Goal: find the strain along [11-20] under uniaxial stress at which the volume per atom of MgGeN2 (R-3m) equals 9.572 Å³ to within 0.006 Å³. Method: PBEsol+D3 calculations in SIESTA. Only the following settings can be used in a run: -1, -0.5, 0, +0.5 and +1 %.

At +0.5 %, the first run gives 9.540 Å³. At this point the result is too low. It is known that stretching a crystal usually gives it more volume. Applying this, the next setting is +1 %, and the run gives 9.571 Å³. This is within the tolerance, so the search ends.